### Matching a prescribed maximum zone-centre phonon frequency without LO shift within a set of crystals that contain yttrium

Using Quantum ESPRESSO with PBE, I determine which of 11 crystals that contain yttrium has a maximum zone-centre phonon frequency without LO shift of 500.8 cm⁻¹, to within 10.0 cm⁻¹, by calculating one candidate after another.

I use the known mean atomic mass of each candidate, given in this table:

```
candidate         mean atomic mass (u)
YScBN3 (P3m1)                     31.1
YAl2InN4 (P-42m)                  39.2
YAu (CsCl type)                  142.9
Y2InN3 (Immm)                     55.8
YCuO2 (P6_3/mmc)                  46.1
Y2O3 (Pbcn)                       45.2
YClO (P4/nmm)                     46.8
Ba2YNbO6 (Fm-3m)                  55.2
YHF2 (P4/mmm)                     32.0
YGaN2 (I4_1/amd)                  46.7
YTaO4 (P-4m2)                     55.6
```

Guide for the search: among crystals that contain yttrium, earlier results show that a higher mean atomic mass mostly comes with a lower maximum zone-centre phonon frequency without LO shift. Run 1: Ba2YNbO6, with a maximum zone-centre phonon frequency without LO shift of 773.8 cm⁻¹. Since the result exceeds the target, I choose Y2InN3, with a higher mean atomic mass of 55.8 u. It yields 495.8 cm⁻¹. This crystal is the one I was looking for, so the search ends here.